Question: at which strain along [001] under uniaxial stress does the volume per atom of GaIn3P4 (Cm) reach 24.41 Å³, within 0.01 Å³? Calculations with PET-MAD-S 1.6 in UPET answer it. Runs are possible only at -1, -0.5, 0, +0.5 and +1 %.

A run at −1 % opens the search with 24.18 Å³. With the value too low, the search turns to −0.5 %, because stretching a crystal usually gives it more volume. The run gives 24.23 Å³.

A straight line through the last two runs reaches the target near +1.30 %. The nearest available setting is +1 %, which gives 24.40 Å³. That is within the tolerance. The search ends after three runs.